# Going through crystals of space group Fmm2 for one with the wanted mean nearest-neighbour distance

This search goes through 16 crystals of space group Fmm2 looking for a mean nearest-neighbour distance of 1.87 Å (tolerance 0.04 Å). Each candidate is calculated on its own, using PBE+D3(BJ) in VASP 6.6.1.

For guidance, the mean atomic mass of each candidate, already known:

```
candidate     mean atomic mass (u)
TiCu2P2Cl2                      44
ScB6N7                          15
InB6N7                          20
AlB7N8                          13
Cu2WSe2S2                       76
AlB6PN6                         15
Zr2TiSnN4Cl4                    46
AlIn3Bi2Sb2                    129
Cu2TeSe2S2                      68
ZrHf2TiBr4N4                    73
AlB4N5                          14
AlB6P7                          22
CuSn3O4                         60
AlB4As5                         44
InB6P7                          28
InB6Sb7                         74
```

The choice is guided by earlier results for crystals of space group Fmm2, where a higher mean atomic mass mostly came with a larger mean nearest-neighbour distance.

Run 1 is ScB6N7, and the mean nearest-neighbour distance comes out as 1.48 Å. Below target. Next is TiCu2P2Cl2, with a higher mean atomic mass (44 u). Result: 2.22 Å. A straight line through the last two results puts the target at a mean atomic mass of about 30 u. Of those left, InB6P7 (28 u) is closest, and it gives 1.88 Å. This one fits 1.87 Å within the tolerance, so the search ends here after three runs.